# V2AlC (P6_3/mmc): finding the pressure that gives a chosen density

We want to find the pressure at which V2AlC (P6_3/mmc) has a density of 5.08 g/cm³, allowing a tolerance of 0.02 g/cm³. The calculations use r2SCAN in the unnamed plane-wave code. We were able to run the calculations at -2, -1, 0, 0.3, 0.7, 1.5, 3, 5, 7.5 and 10 GPa, and at no other settings.

At 0 GPa, the starting point, the result is 4.95 g/cm³. Because pressure raises the density, a result that is too low tells us which side of the range to try next. We therefore choose 0.7 GPa and obtain 4.97 g/cm³. From a straight line through the latest two values, the target falls at roughly 4.55 GPa. Running the nearest setting, 5 GPa, gives 5.08 g/cm³. The result is close enough to the target of 5.08 g/cm³, and the search stops after three runs.

The table below lists all runs described above, in the order in which they were made.

```
pressure (GPa)  density (g/cm³)
0                          4.95
0.7                        4.97
5                          5.08
```